The aim is to find the biaxial strain in the (0001) plane at which Nb4Se3S5 (P3m1) reaches a mean nearest-neighbour distance of 2.5416 Å, to within 0.0010 Å. We use rev-vdW-DF2 calculations, run in CP2K. We can only run the calculation at 0, +1, +2 and +3 %.

The first run, at +3 %, gives 2.5501 Å. With the value too high at this point, the physics helps: stretching a crystal usually moves its atoms apart. Following that, the next setting is +2 %, which gave 2.5417 Å. That falls within the tolerance, which finishes the search after two runs.